The task is to find a crystal with a maximum atomic spin moment of 3.13 μB, within 0.20 μB. There are 12 films that contain chromium to choose from. We calculate them one by one with LDA in CP2K. The atomic positions and cells had been relaxed with PBEsol before these runs.

Below is the density of states near the Fermi level of each candidate, as found in earlier calculations.

```
candidate        crystal structure                    film  DOS within 0.2 eV of the Fermi level (states/eV per atom)
CrSn2(0001)                 P6_422                   5.0 Å                                                      0.573
CrO2(100)                 P4_2/mnm                   4.4 Å                                                      0.373
MnCrAs2(010)                Pmc2_1                  18.2 Å                                                      0.675
Ti2CrN3(001)                  Immm                  17.5 Å                                                      0.846
Cr2SbTe(11-20)               P-6m2                   4.0 Å                                                      0.598
CrB(001)                      Cmcm                   4.3 Å                                                      0.785
CrB2(11-20)                 P6/mmm                   7.4 Å                                                      0.612
ZrCrCN(11-20)                 P3m1                   9.1 Å                                                      0.747
Cr2SbAs(100)                Pmn2_1                   5.5 Å                                                      0.579
Cr3B2(101)                  P4/mbm                   5.1 Å                                                      0.904
Ti8Cr4C3O3(110)                  –  7 Å, Cr at the surface                                                      1.346
CrTe(10-10)              NiAs type                  10.5 Å                                                      0.581
```

The density of states near the Fermi level helps us here. In earlier results for films that contain chromium, crystals with a higher density of states near the Fermi level mostly had a smaller maximum atomic spin moment.

First we calculate CrSn2(0001). Its maximum atomic spin moment is 4.01 μB.

Too high. We need a higher density of states near the Fermi level, so we take MnCrAs2(010) (0.675 states/eV per atom). It gives 3.26 μB.

This is the crystal we want. It took two runs to find it.